I have 10 crystals that contain oxygen to choose from and want one with a band gap of 1.2 eV, within 0.1 eV. The band gap is calculated with rev-vdW-DF2 in CP2K, candidate by candidate. Before these calculations, I relaxed the crystal structures with r2SCAN. For every candidate I already know the mean atomic mass, as the following table shows.

| candidate | structure | mean atomic mass (u) |
|---|---|---|
| ZrO2 | P2_1/c | 41.1 |
| CaSnO3 | cubic perovskite | 41.4 |
| Hf2GeSnO8 | Cmmm | 56.4 |
| Si3GeO8 | P2/m | 23.7 |
| MgZnO2 | C2/m | 30.4 |
| Sr2Ca2As2O | Cmm2 | 60.2 |
| Mg4ZrSnO8 | P2/m | 31.1 |
| Na2MoO4 | spinel | 29.4 |
| Ba2ZrTiO6 | Fm-3m | 51.0 |
| Y2Si2O7 | P2_1/c | 31.5 |

I choose the next candidate using a trend from earlier results: in crystals that contain oxygen, a higher mean atomic mass mostly comes with a smaller band gap. I start with Si3GeO8, whose band gap comes out as 3.9 eV. The result lies above the target. Next I take Ba2ZrTiO6, with a higher mean atomic mass of 51.0 u, and obtain 2.3 eV. To bring the value down, I go to a crystal with a higher mean atomic mass: Sr2Ca2As2O (60.2 u). It gives 1.2 eV. This is the crystal I was looking for, so the search ends here.